You wanted to know what biaxial strain in the (0001) plane brings the density of CdHgTeS (P3m1) to 6.488 g/cm³, give or take 0.009 g/cm³. I ran r2SCAN calculations in VASP to find out. Bear in mind that the only settings available for runs are -0.8, 0, +0.8 and +1.6 %.

Starting at 0 %, I obtained 6.420 g/cm³.

So far the value had come out too low. As stretching a crystal usually lowers its density, the sensible next step was -0.8 %, and that run gave 6.483 g/cm³. That falls within the tolerance, so no further runs were needed.